Screening nitrogen-doped crystals for a target substitution energy

Which of 12 nitrogen-doped crystals reaches a substitution energy of 1.988 eV within 0.300 eV? We answer this by calculating each candidate in turn with PBE in VASP 6.6.1.

The following table collects the change in volume per atom of the candidates, taken from earlier calculations.

```json
[
  {"candidate": "Si3C2", "crystal structure": "R-3m", "defect": "N-doped, cell of 40 atoms", "change in volume (%)": -0.68},
  {"candidate": "SrHfCO", "crystal structure": "R3m", "defect": "N-doped, cell of 28 atoms", "change in volume (%)": 0.06},
  {"candidate": "IrO2", "crystal structure": "P4_2/mnm", "defect": "N-doped, cell of 24 atoms", "change in volume (%)": -0.01},
  {"candidate": "ZrHfO4", "crystal structure": "P-4m2", "defect": "N-doped, cell of 24 atoms", "change in volume (%)": 0.73},
  {"candidate": "LiCuAg6O4", "crystal structure": "I222", "defect": "N-doped, cell of 24 atoms", "change in volume (%)": 0.16},
  {"candidate": "Si3SnC4", "crystal structure": "P3m1", "defect": "N-doped, cell of 32 atoms", "change in volume (%)": -0.54},
  {"candidate": "HfNbC2", "crystal structure": "P-6m2", "defect": "N-doped, cell of 36 atoms", "change in volume (%)": -0.28},
  {"candidate": "Y2O3", "crystal structure": "P-3m1", "defect": "N-doped, +1% biaxial strain in the (0001) plane, cell of 30 atoms", "change in volume (%)": 0.25},
  {"candidate": "TiTa2C3", "crystal structure": "P-3m1", "defect": "N-doped, cell of 24 atoms", "change in volume (%)": -0.36},
  {"candidate": "SrNb2PbO6", "crystal structure": "P4/mmm", "defect": "N-doped, cell of 30 atoms", "change in volume (%)": 0.00},
  {"candidate": "SiGe2Sn3", "crystal structure": "P3m1", "defect": "N-doped, cell of 24 atoms", "change in volume (%)": -3.87},
  {"candidate": "Ba2ScTaO6", "crystal structure": "Amm2", "defect": "N-doped, cell of 30 atoms", "change in volume (%)": 0.10}
]
```

Among nitrogen-doped crystals, a larger change in volume per atom mostly goes with a higher substitution energy, according to earlier results. The search uses this to pick the next candidate.

1. For N-doped Y2O3, the first candidate, we obtain a substitution energy of 5.208 eV.
2. The result exceeds the target. We therefore pick N-doped Si3SnC4, whose change in volume per atom is smaller at −0.54 %, and obtain −0.714 eV.
3. A linear estimate from the last two results suggests a change in volume per atom of about −0.18 %. Among those left, N-doped HfNbC2 is closest with −0.28 %. Its result is −1.561 eV.
4. Contrary to the rule of thumb, N-doped HfNbC2 takes the value further from the target. The change in volume per atom alone does not decide the outcome, and we continue. Since the value lies below the target, we choose a larger change in volume per atom and calculate N-doped LiCuAg6O4 (0.16 %), which gives 2.888 eV.
5. A linear estimate from the last two results suggests a change in volume per atom of about 0.07 %. Among those left, N-doped SrHfCO is nearest, at 0.06 %. Its result is 3.906 eV.
6. The result for N-doped SrHfCO moves away from the target, against the rule of thumb, so the change in volume per atom is not all that counts. The search goes on. Since the value lies above the target, we choose a smaller change in volume per atom and calculate N-doped IrO2 (−0.01 %), which gives 1.792 eV.

This crystal is the one the search looks for, so it ends here.